The search covers 12 crystals of space group Pnma that contain oxygen. Its aim is a band gap of 4.6 eV, within 0.2 eV. Each step is one calculation with PBEsol in SIESTA. Relaxation of the structures was done separately, with PBE. Already known for all candidates is the mean atomic mass. It appears in the table.

```
candidate  mean atomic mass (u)
SrRuO3                     47.3
YTiO3                      37.0
YHO2                       30.5
GaHO2                      25.7
SrSnO3                     50.9
GeO2                       34.9
TiO2                       26.6
LaVO3                      47.6
Ga2SiO5                    30.9
PbZrO3                     69.3
ScHO2                      19.5
MgSiO3                     20.1
```

Among crystals of space group Pnma that contain oxygen, a higher mean atomic mass mostly goes with a smaller band gap. This rule comes from earlier results. It is used to pick the next candidate. For YTiO3, the first candidate, the band gap is 0.0 eV. This is below the target. The next candidate should have a lower mean atomic mass. The choice is ScHO2 (19.5 u), which gives 4.6 eV. This is the crystal sought. The search stops after two runs.